The question is which of 14 crystals of space group P31m has an elastic constant C13 of 67 GPa, within 3 GPa. I calculated the elastic constant C13 with PET-OMat-S in UPET, one candidate at a time.

Here is the formation energy for each candidate, taken from earlier calculations:

```
candidate	formation energy (eV/atom)
Cd2BiAsSe6	-0.179
Y3Al2InN6	-1.134
Al5GaP2N4	-0.815
AlGa2In3Sb6	-0.105
Sc2AlIn3N6	-0.759
AlGa5Sb6	-0.138
Sc2Ga3InN6	-0.750
Sc5AlN6	-1.738
Si5SnC6	-0.056
In5BN6	-0.011
Ta2WMo3C3N3	-0.346
Cd5HgSeS5	-0.558
Ga6AsN5	-0.340
ScAl2In3N6	-0.682
```

For crystals of space group P31m, earlier results suggest that those with a higher formation energy mostly have a lower elastic constant C13. That helps narrow down which candidate to try.

1. First up: Y3Al2InN6, with an elastic constant C13 of 98 GPa.
2. Too high. Moving to a higher formation energy, the next candidate is Al5GaP2N4 (−0.815 eV/atom), which gives 68 GPa.

It's within the tolerance, so this is the one. Total: two runs.